The biaxial strain in the plane normal to [001] at which the shortest interatomic distance of HfS2 (CdI2 type) reaches 2.530 Å, within 0.002 Å, is sought here by calculations with PBE+D3(BJ) in the unnamed code. The settings considered here are restricted to -3.78, -1.5, 0 and +0.71 %.

The first run, at 0 %, yields 2.541 Å. It is known that stretching a crystal usually moves its atoms apart. With the current value too high, the calculation was therefore repeated at −3.78 %, which yielded 2.512 Å. A linear estimate from the last two runs places the target near −1.43 %. The closest setting available is −1.5 %, and it yields 2.529 Å. The result is therefore sufficiently close to the target of 2.530 Å, and no further runs were needed.